Tuning the mean nearest-neighbour distance of In6Sb5As (P3m1) by biaxial strain in the (0001) plane

Goal: a mean nearest-neighbour distance of 2.7697 Å for In6Sb5As (P3m1), within 0.0010 Å, set by biaxial strain in the (0001) plane. All runs are PBEsol+D3(BJ) calculations in SIESTA 5.4.2. The answer must come from runs at 0, +1, +2 and +3 %, since these are the only settings that can be computed.

The search begins at 0 %, with a result of 2.7591 Å. The current value is too low, and stretching a crystal usually moves its atoms apart. The search therefore moves to +2 %. The result there is 2.7761 Å. From a straight line through the last two points, the target lies near +1.2 %. At +1 %, the nearest setting, the result is 2.7699 Å. The result lies within the tolerance, and no further runs are needed.